Finding a crystal with a chosen effective hole mass among crystals that contain molybdenum

Among 11 crystals that contain molybdenum, which one reaches an effective hole mass of 0.869 mₑ, within 0.020 mₑ? We calculate the effective hole mass with LDA in Quantum ESPRESSO, candidate by candidate. Before these calculations, all structures had been relaxed with PBE+D3(BJ).

The following table lists the minimum direct gap of the candidates. All values come from earlier calculations.

```
candidate   structure  minimum direct gap (eV)
W2Mo2TeSe7       P3m1                      1.0
MoSeS           P-3m1                      1.6
Mo4TeSe7           Pm                      0.9
W3MoSe2S6        P3m1                      1.1
MoS2         P6_3/mmc                      1.7
W3MoSe2S6        Imm2                      1.2
MoSe2        P6_3/mmc                      1.5
MoSeS             R3m                      1.7
MoTeSe         P6_3mc                      1.3
Mo2TeSe3         P3m1                      1.1
WMo3S8           Imm2                      1.5
```

Earlier results for crystals that contain molybdenum show a trend. Those with a larger minimum direct gap mostly have a smaller effective hole mass. We use this to guide the choice. We calculate MoSeS (R3m) first. Its effective hole mass is 0.760 mₑ. Too low. The next choice is MoSe2, whose minimum direct gap is smaller, at 1.5 eV. Its result is 0.905 mₑ. Too high. The next choice is MoSeS (P-3m1), whose minimum direct gap is larger, at 1.6 eV. Its result is 0.880 mₑ. The target was 0.869 mₑ. This crystal meets it, so the search stops here.